# Band gap of Pb2O3 (Cmcm) as a function of thickness of a film with (010) faces

The task is to determine the thickness of a film with (010) faces that brings the band gap of Pb2O3 (Cmcm) to 1.11 eV, allowing a deviation of 0.02 eV. Each run is a PBEsol calculation in Quantum ESPRESSO 7.5. Consider only 5.5, 11.1, 16.6 and 22.2 Å, since runs at any other setting are not possible here.

The run at 22.2 Å returns 1.07 eV.

At the outermost setting the value is too low. The remaining candidates all lie on one side, and the next is 16.6 Å. This run gives 1.12 eV. Since this agrees with the target 1.11 eV within the tolerance, the search stops here.